On the dependence of the volume per atom of RhSn (P2_13) on strain along [110] under uniaxial stress

Calculations with LDA, run in VASP, are used to locate the strain along [110] under uniaxial stress at which the volume per atom of RhSn (P2_13) comes to 16.49 Å³, with a tolerance of 0.01 Å³. Calculations are available at -1, -0.5, 0, +0.5 and +1 % and at no other settings.

At 0 %, the starting point, the result is 16.54 Å³. The value so far is too high. Since stretching a crystal usually gives it more volume, the next setting is -1 %, which gives 16.49 Å³. That is close enough to the target of 16.49 Å³, so no further run is needed.